For 15 elemental crystals, the aim is to find one with an elastic constant C12 of 58.8 GPa (tolerance 6.0 GPa). The elastic constant C12 was obtained one candidate at a time, using PET-OMAD-S in UPET 0.3.1.

From earlier calculations, volume per atom is available for every candidate and is given in the table below.

| candidate | structure | volume per atom (Å³) |
|---|---|---|
| Au | bcc | 17.0 |
| Sn | R-3 | 30.5 |
| Pd | hcp | 14.6 |
| Lu | hcp | 27.0 |
| Ge | I4/mmm | 24.2 |
| Mg | hcp | 22.4 |
| In | Pm-3m | 27.4 |
| Ba | fcc | 58.6 |
| Sb | bcc | 25.9 |
| Si | R-3 | 17.6 |
| Ti | hcp | 16.7 |
| Zr | hcp | 22.5 |
| In | bcc | 25.8 |
| Si | I4_1/amd | 15.0 |
| Zr | fcc | 22.2 |

The choice was guided by a trend seen in earlier results for elemental crystals: a larger volume per atom mostly comes with a lower elastic constant C12. For Si (I4_1/amd), taken as the first candidate, 118.8 GPa is obtained. The value is too high. A candidate with a larger volume per atom, Sb at 25.9 Å³, was calculated next and yields 59.6 GPa. This is therefore the crystal that was being looked for, with the target of 58.8 GPa met within tolerance.